The question is at which biaxial strain in the (001) plane the density of Si3GeSn2N8 (Pm) reaches 4.870 g/cm³, within 0.010 g/cm³. I approached it with PBEsol calculations in VASP. The available settings are limited to -3, -2, -1 and 0 %, so the answer has to be taken from among these.

At 0 %, the calculation gives 4.806 g/cm³.

At this point the result is too low. It is known that stretching a crystal usually lowers its density, so the search moves to −1 %. This gives 4.868 g/cm³.

This agrees with 4.870 g/cm³ within the tolerance, so no further runs are needed.